**Searching films with (111) faces for a target surface energy**

Which of these 10 films with (111) faces has a surface energy of 0.29 J/m², within 0.06 J/m²? The surface energy is calculated for one candidate at a time with PBE in VASP.

We have the mean nearest-neighbour distance for all candidates from earlier calculations. They are listed here.

| candidate | crystal structure | film | mean nearest-neighbour distance (Å) |
|---|---|---|---|
| CaF2(111) | fluorite | 9.6 Å | 2.381 |
| In(111) | bcc | 7.7 Å | 3.169 |
| Sn(111) | fcc | 13.9 Å | 3.275 |
| Fe3Pd(111) | Cu3Au type | 8.6 Å | 2.575 |
| Cs2SnI6(111) | Fm-3m | 20.9 Å | 3.190 |
| YB6(111) | Pm-3m | 7.1 Å | 1.797 |
| Rh(111) | fcc | 10.9 Å | 2.677 |
| NiAg3(111) | Cu3Au type | 6.9 Å | 2.760 |
| Al2Pd(111) | antifluorite | 6.9 Å | 2.512 |
| MgTe2(111) | Pa-3 | 8.2 Å | 2.808 |

Among films with (111) faces, a larger mean nearest-neighbour distance has mostly gone with a lower surface energy in earlier results. That guides the choice here.

Candidate one is Cs2SnI6(111), which gives 0.04 J/m². The value falls short, so we pick In(111), with a smaller mean nearest-neighbour distance of 3.169 Å. Its result is 0.30 J/m². So the answer is In(111), with 0.30 J/m² against a target of 0.29 J/m².